### Finding the biaxial strain in the (0001) plane that gives MnCoGe (P6_3/mmc) a chosen mean nearest-neighbour distance

For MnCoGe (P6_3/mmc), which biaxial strain in the (0001) plane gives a mean nearest-neighbour distance of 2.385 Å, within 0.002 Å? We answer this with calculations in VASP 6.6.1, using PBEsol. Calculations can be run only at the following settings: -2, -1, 0, +1 and +2 %.

At +2 %, the starting point, the result is 2.409 Å.

The value so far is too high. Since stretching a crystal usually moves its atoms apart, the next setting to try is 0 %, which gives 2.385 Å.

This is within the tolerance of the target, and the search is complete.